The aim is a crystal among 16 crystals that contain sulfur whose transverse speed of sound is 2.24 km/s, within 0.04 km/s. The transverse speed of sound is obtained with SevenNet-l3i5 in SevenNet 0.13.0 for one candidate after another.

The table lists the volume per atom of each candidate from earlier calculations.

| candidate | structure | volume per atom (Å³) |
|---|---|---|
| MnS | rock salt | 16.8 |
| AlW2Mo2S8 | Imm2 | 18.1 |
| Ca2Ir2S5O | Amm2 | 18.4 |
| Li4ZrS3O | Cmc2_1 | 18.0 |
| SiGe3S8 | C2 | 24.4 |
| La2ScS3 | Immm | 22.7 |
| MgCd3Se3S | R3m | 28.3 |
| ZnAg2GeSe2S2 | Fmm2 | 23.9 |
| Mg5Te4S | R3m | 32.0 |
| PtSn3Se2S6 | C2 | 24.2 |
| Pb3SeS2 | I4/mmm | 28.1 |
| Pb7Se2S5 | C2/m | 27.9 |
| Hg6Se5S | R3 | 30.2 |
| Zn6TeS5 | P3m1 | 21.7 |
| CuAgGeS3 | Cm | 20.8 |
| TaPb2AsS6 | C2/m | 23.5 |

Earlier results for crystals that contain sulfur show that those with a larger volume per atom mostly have a lower transverse speed of sound. This trend guided the choice of candidates.

1. The first candidate is Li4ZrS3O, with a transverse speed of sound of 2.64 km/s.
2. The result exceeds the target. Zn6TeS5, whose volume per atom is larger at 21.7 Å³, follows and gives 2.24 km/s.

This is the crystal that was looked for, and the search ends.